We have been working through 8 crystals of space group I4/mmm to find one with a maximum zone-centre phonon frequency without LO shift of 835.7 cm⁻¹, within 20.0 cm⁻¹, by calculating the maximum zone-centre phonon frequency without LO shift of each candidate in turn with SevenNet-l3i5 in SevenNet. The mean nearest-neighbour distance of each candidate is known from earlier calculations and is listed in the table below.

| candidate | mean nearest-neighbour distance (Å) |
|---|---|
| Cs2RbI3 | 3.811 |
| Mg2Bi | 3.222 |
| ZrHfTi2N4 | 2.202 |
| Hf2Pb3O7 | 2.205 |
| Na2BeO2 | 1.813 |
| Zr2Pb3O7 | 2.223 |
| Ti2Pb3O7 | 2.149 |
| Zr2HfCN2 | 2.294 |

For crystals of space group I4/mmm, previous results indicate that the maximum zone-centre phonon frequency without LO shift tends to be lower where the mean nearest-neighbour distance is larger, and the choice of the next candidate followed this trend. The search opened with Zr2HfCN2, which gave 577.2 cm⁻¹. Since the value lay below the target, the next candidate was Na2BeO2, which has a smaller mean nearest-neighbour distance of 1.813 Å, and its calculation returned 1479.1 cm⁻¹. A straight line through the last two results puts the target at a mean nearest-neighbour distance of about 2.156 Å. Of the remaining candidates, Ti2Pb3O7 comes nearest with 2.149 Å, and it gave 602.1 cm⁻¹. After three runs, the search closes without finding the crystal it was looking for. The rule behind the search, applied to the results so far, calls for a mean nearest-neighbour distance between 1.813 Å and 2.149 Å, but no candidate that remains untried lies within those bounds. Of the crystals computed, Ti2Pb3O7 came closest, with 602.1 cm⁻¹.